# Which of the crystals that contain selenium has the wanted minimum direct gap

We search 8 crystals that contain selenium for one with a minimum direct gap of 2.298 eV. A deviation of up to 0.080 eV is accepted. Each candidate is calculated in turn with PBE in GPAW. The following table gives one known value per candidate, the mean atomic mass.

| candidate | mean atomic mass (u) |
|---|---|
| ZnCd3Te2Se2 (P3m1) | 101.97 |
| ZnGa2Se4 (I-42m) | 74.39 |
| ZnSe2 (Pa-3) | 74.44 |
| Na2Bi2Te3Se (Imm2) | 115.71 |
| Ge6Te3Se2S (C2) | 84.05 |
| MgZnAl4Se8 (F-43m) | 59.24 |
| ZrSnSe2S2 (C2) | 72.00 |
| Mg6SeS5 (P3m1) | 32.09 |

Earlier results for crystals that contain selenium show a pattern. Those with a higher mean atomic mass mostly have a smaller minimum direct gap. This guides our choice among them.

1. The first crystal tried is Na2Bi2Te3Se. The result is 0.471 eV.
2. This result is too low. A crystal with a lower mean atomic mass is tried next. That is MgZnAl4Se8, with a mean atomic mass of 59.24 u. It gives 1.569 eV.
3. The value is too low. We therefore choose a crystal with a lower mean atomic mass. That crystal is Mg6SeS5, with 32.09 u. It gives 2.707 eV.

The guiding rule and the results so far point to a mean atomic mass between 32.09 u and 59.24 u. Among the untried candidates, none falls in this interval. The search therefore ends here. Of all the results, Mg6SeS5's value of 2.707 eV came closest.